This section determines the strain along [001] under uniaxial stress at which AlRu (CsCl type) has a volume per atom of 13.115 Å³, to within 0.008 Å³, using PBEsol calculations in the unnamed code. Only a fixed set of settings could be run, namely -3.6, -2.4, -1.2 and 0 %.

The starting point was 0 %, where the value came out as 13.174 Å³.

The last result was too high, and because stretching a crystal usually gives it more volume, the following run used -1.2 %. It returned 13.116 Å³. This meets the target: at -1.2 %, the value is 13.116 Å³. The search took two runs.